**Adjustment of pressure to obtain a given lattice parameter c in Sc2SeS2 (I-4m2)**

The search described here concerns the pressure at which the lattice parameter c of Sc2SeS2 (I-4m2) attains 15.93 Å, allowing a deviation of 0.01 Å. It relies on calculations with LDA, run in GPAW. For this purpose, computations are limited to the values 0, 1.5, 3 and 6 GPa.

A first calculation is carried out at 0 GPa and returns 15.99 Å. The result so far is too high. The relation that pressure usually shortens the lattice parameters determines the side on which the search continues, and the calculation at 3 GPa yields 15.89 Å. A linear estimate based on the last two results places the target near 1.8 GPa. The run is therefore made at 1.5 GPa, the closest available setting, and yields 15.93 Å. This result meets the target of 15.93 Å: at 1.5 GPa, the value is 15.93 Å. The search required three runs in total.